How to screen films with (010) faces for a target work function

This search goes through 15 films with (010) faces to find one with a work function of 3.97 eV, within 0.05 eV. The work function is calculated with LDA in SIESTA, one candidate at a time. From earlier calculations we already know the mean nearest-neighbour distance of each candidate. The table lists them.

\begin{tabular}{lrrr}
\hline
candidate & crystal structure & film & mean nearest-neighbour distance (Å) \\
\hline
TaNbMo2(010) & – & 9 Å, Nb at the surface & 2.700 \\
Fe2Co3W(010) & – & 12 Å, W at the surface & 2.394 \\
V2Cr3Mo5(010) & – & 11 Å, V at the surface & 2.540 \\
VNi2(010) & Immm & 8.8 Å & 2.433 \\
PdBiSb(010) & P-1 & 10.9 Å & 2.744 \\
Ta2Cr3Mo5(010) & – & 11 Å, Ta at the surface & 2.568 \\
Li2RuSb2(010) & Cmcm & 21.0 Å & 2.713 \\
Al2GeSn3(010) & – & 8 Å, Al at the surface & 2.735 \\
Hf4ZnSn(010) & C2/m & 7.3 Å & 2.847 \\
TiAl2(010) & Cmmm & 12.1 Å & 2.684 \\
TiNiGe2(010) & Pmn2\_1 & 11.5 Å & 2.445 \\
ZnNiS4(010) & P2\_1/c & 5.7 Å & 2.192 \\
NiPtSiGe(010) & Pmc2\_1 & 11.8 Å & 2.325 \\
FeNiPd(010) & Imm2 & 5.3 Å & 2.449 \\
Hf4CN(010) & Cmmm & 7.6 Å & 2.193 \\
\hline
\end{tabular}

Here a trend helps: among films with (010) faces, a larger mean nearest-neighbour distance mostly goes with a smaller work function, according to earlier results. This guides which candidate to try next.

To start, we calculate Fe2Co3W(010) and obtain 4.87 eV. That is too high, so next is a crystal with a larger mean nearest-neighbour distance: Al2GeSn3(010), at 2.735 Å. It gives 3.98 eV. This crystal matches the target, which ends the search after two runs.